Finding a crystal with a wanted maximum zone-centre phonon frequency without LO shift among crystals that contain zinc

This search goes through 11 crystals that contain zinc to find one with a maximum zone-centre phonon frequency without LO shift of 503 cm⁻¹, within 20 cm⁻¹. The maximum zone-centre phonon frequency without LO shift is calculated with SevenNet-l3i5 in SevenNet 0.13.0, one candidate at a time. Earlier calculations give the bulk modulus of each candidate, listed in the table below.

```
candidate          bulk modulus (GPa)
Zn2Cd2Te3Se (R3m)               40.68
Zn4HgTeSe4 (Imm2)               50.83
ZnO (P6_3mc)                   134.50
Zn4Cu2AuPt (Pmmm)              134.96
Mg4ZnO5 (Immm)                 147.95
Zn4SiSnO8 (F-43m)              154.25
Y2ZnPt (P4/mmm)                 82.67
MnZn2Cu (P4/mmm)               106.31
Zn3CuO4 (Cm)                   120.80
MgZn4O5 (Cm)                   129.27
MgZn2CdO4 (Amm2)               103.19
```

Earlier results for crystals that contain zinc show that those with a higher bulk modulus mostly have a higher maximum zone-centre phonon frequency without LO shift. We can use this to guide the choice.

Starting with MnZn2Cu, the calculation yields 240 cm⁻¹.

Because the result is too low, we choose Zn4SiSnO8, whose bulk modulus of 154.25 GPa is higher. Its result is 718 cm⁻¹.

Next, we draw a straight line through the last two results. It meets the target near a bulk modulus of 132.69 GPa, so we take ZnO, the closest remaining candidate at 134.50 GPa, and get 528 cm⁻¹.

A straight line through the last two results puts the target at a bulk modulus of about 131.90 GPa. Among the crystals left, MgZn4O5 comes nearest (129.27 GPa), and it gives 547 cm⁻¹.

The result for MgZn4O5 moved away from the target, against the rule of thumb. So bulk modulus is not all that counts, and the search continues. Because the result is too high, we choose Zn3CuO4, whose bulk modulus of 120.80 GPa is lower. Its result is 510 cm⁻¹.

That value is close enough to the target of 503 cm⁻¹, and this crystal is the one the search was after. It took five runs.